Exercise: choosing among crystals of space group P31m that contain tin by formation energy

Which of these 10 crystals of space group P31m that contain tin reaches a formation energy of 0.0527 eV/atom, within 0.0100 eV/atom? Candidates are calculated singly with r2SCAN in the unnamed plane-wave code.

From earlier calculations, the candidates have the following values of volume per atom.

```json
[
  {"candidate": "SiGe6Sn5", "volume per atom (Å³)": 27.32},
  {"candidate": "Si2SnC", "volume per atom (Å³)": 17.41},
  {"candidate": "Zn2CdSn3Se3S3", "volume per atom (Å³)": 29.07},
  {"candidate": "Si9GeSn2", "volume per atom (Å³)": 22.50},
  {"candidate": "Si6Ge5Sn", "volume per atom (Å³)": 22.21},
  {"candidate": "SiSn5C6", "volume per atom (Å³)": 14.94},
  {"candidate": "Si2GeSn", "volume per atom (Å³)": 24.08},
  {"candidate": "Si9Ge2Sn", "volume per atom (Å³)": 21.57},
  {"candidate": "Si3Ge6SnPb2", "volume per atom (Å³)": 25.77},
  {"candidate": "Si6GeSn5", "volume per atom (Å³)": 26.09}
]
```

Earlier results for crystals of space group P31m that contain tin show volume per atom and formation energy mostly moving in opposite directions: a larger volume per atom, a lower formation energy. The next candidate is chosen accordingly.

Calculating Si6GeSn5 first yields a formation energy of 0.1242 eV/atom. Since the value is too high, SiGe6Sn5 follows, its volume per atom being larger at 27.32 Å³. It yields 0.0531 eV/atom. This crystal meets the tolerance and ends the search.